We look for the biaxial strain in the (0001) plane that gives GaAlN2 (R3m) an elastic constant C11 of 351.89 GPa, to within 3.00 GPa, using PBEsol in Quantum ESPRESSO. The setup allows runs at -1.6, -0.8, 0, +0.8 and +1.6 % and at no other settings.

Starting point 0 %. Result: 381.35 GPa.

Above target, direction unknown. Second run at -1.6 %: 410.68 GPa.

From the last two runs a straight line gives roughly +1.61 %. We take +1.6 % as the nearest setting. Result: 351.20 GPa.

This meets the target of 351.89 GPa, so no further runs are needed.